The goal is a transverse speed of sound of 1.82 km/s, within 0.10 km/s, among 15 crystals of three elements. We calculate candidates one by one with r2SCAN in the unnamed plane-wave code. For each candidate, we already know the volume per atom from previous calculations. The table collects these values.

```
candidate         structure  volume per atom (Å³)
NbWSi4                 C2/m                  14.0
Ga4PN3                P-43m                  13.4
CuInS2                P-4m2                  21.2
InCuAg         half-Heusler                  19.1
Zn3SeS2                Imm2                  20.6
CsPbCl3    cubic perovskite                  36.6
MnPdSb         half-Heusler                  19.9
TiAlCu                 P3m1                  14.6
K4I3Cl                Pm-3m                  41.8
ZnGeAs2               I-42d                  22.5
Zr2RuC             P6_3/mmc                  15.6
Al3AsP2                Imm2                  21.3
ZnHg2S3                Imm2                  23.6
ScIrSi3                I4mm                  16.2
FeCu3Se4              P-43m                  21.1
```

The choice of candidates follows earlier results for crystals of three elements, in which those with a larger volume per atom mostly show a lower transverse speed of sound. We start with TiAlCu, which gives 3.17 km/s. The result is too high. Next comes ZnGeAs2, whose volume per atom is larger at 22.5 Å³, and it yields 2.88 km/s. We need a lower result, so we take CsPbCl3, with a larger volume per atom of 36.6 Å³. The calculation gives 1.61 km/s. We need a higher result, so we take ZnHg2S3, with a smaller volume per atom of 23.6 Å³. The calculation gives 1.74 km/s. That hits the target: ZnHg2S3 gives 1.74 km/s, and the search ends after four runs.